A search among crystals that contain cobalt for a prescribed density

Calculations with PBE in CP2K are used to identify which of 12 crystals that contain cobalt has a density of 7.581 g/cm³, within 0.200 g/cm³. The candidates are treated one at a time. For all candidates, the mean atomic mass is available beforehand. The values are as follows.

```
candidate       structure  mean atomic mass (u)
ZrCoBi       half-Heusler                119.71
Al4CdCo              Pmma                 46.55
TiCoRuMo             Pmmm                 75.95
VCo2PtSi2          P2_1/m                 70.01
ZrCo5RuGe6           Cmm2                 70.98
VCo2Sn            Heusler                 71.88
Co3PdSi2Ge2            Pm                 60.58
CoNiO2               R-3m                 37.41
Al8CoCu3               C2                 38.79
Al5CoRh4             P4/m                 60.55
CoSi             P6_3/mmc                 43.51
Co4Si3Ge               R3                 49.08
```

In earlier results for crystals that contain cobalt, the mean atomic mass and the density mostly rise together: a higher mean atomic mass goes with a higher density. This is used to select candidates. The search begins with ZrCoBi, which gives 9.751 g/cm³. With the value too high, TiCoRuMo is chosen next for its lower mean atomic mass of 75.95 u. Its result is 9.022 g/cm³. Since the value is too high, a candidate with a lower mean atomic mass follows, namely Al5CoRh4 with 60.55 u. The calculation gives 7.624 g/cm³. This crystal is therefore the one sought, and the search ends.